Searching crystals of space group Imm2 that contain germanium for a target minimum direct gap

Out of 10 crystals of space group Imm2 that contain germanium, we look for one with a minimum direct gap of 1.34 eV, within 0.20 eV, and compute the minimum direct gap one candidate at a time with GLLB-SC in GPAW 26.7.0. We take the crystal structures as relaxed beforehand with r2SCAN, and compute everything here on top of them.

The mean atomic mass is known for each crystal, and we list it below:

```
candidate  mean atomic mass (u)
Si3Ge3N8                  29.59
BaGe6N8                   45.68
Si5Ge                     35.51
Si2Ge                     42.93
SrGe6N8                   42.36
Si2Ge3Sn                  65.46
SiGeO4                    27.45
CaGe6N8                   39.19
Si3Ge5Sn2                 68.48
Si4GeSn                   50.61
```

For crystals of space group Imm2 that contain germanium, earlier results tell us something useful: when the mean atomic mass is higher, the minimum direct gap is mostly smaller. So we let the mean atomic mass steer the search.

We begin with Si3Ge5Sn2 and get 0.64 eV.

That lands too low. We choose Si2Ge3Sn, which has a lower mean atomic mass of 65.46 u, and get 0.84 eV.

Since we're below the target, we try Si4GeSn, with its lower mean atomic mass of 50.61 u. It gives 0.66 eV.

Here Si4GeSn pulls us away from the target, contrary to what mean atomic mass suggests. So mean atomic mass is not all that matters, and we continue. Since we're below the target, we try Si2Ge, with its lower mean atomic mass of 42.93 u. It gives 1.45 eV.

That matches what we want, so this crystal is our answer.